## Finding the strain along [111] under uniaxial stress that gives Ba2ZrPbO6 (Fm-3m) a chosen minimum direct gap

This search concerns Ba2ZrPbO6 (Fm-3m). We want its minimum direct gap to come to 2.382 eV, within 0.005 eV, by choosing the strain along [111] under uniaxial stress. Each setting is calculated with WC in FLEUR. Structure relaxation was done separately, with r2SCAN. Settings in between cannot be run. The allowed settings are -1, -0.5, 0, +0.5 and +1 %.

The first setting tried is +0.5 %. It yields 2.312 eV. The value is too low. To find the direction, we try +1 %. This gives 2.286 eV. A straight line through the last two runs reaches the target at about −0.85 %. The nearest available setting is −1 %. It gives 2.379 eV. This value is close enough to the target. No further runs are needed.

The next table collects the runs described so far. They are listed in the order they were made.

| strain (%) | minimum direct gap (eV) |
|---|---|
| 0.5 | 2.312 |
| 1 | 2.286 |
| −1 | 2.379 |